WO3 (P6/mmm): the share of W replaced by Mo that gives a chosen lattice parameter a

At which share of W replaced by Mo does the lattice parameter a of WO3 (P6/mmm) reach 7.392 Å, within 0.001 Å? Calculations with PET-OMAD-S in UPET 0.3.1 answer this. Calculations can be done at 0, 33.3, 66.7 and 100 % and at no other setting.

The first run, at 100 %, gives 7.381 Å.
A value that is too low at the outermost setting leaves a single direction open. The search therefore continues with 66.7 % and obtains 7.386 Å.
The last two runs, joined by a straight line, point to about 27 %. At 33.3 %, the nearest setting available, the result is 7.391 Å.
This agrees with 7.392 Å to within the tolerance, and the search is complete.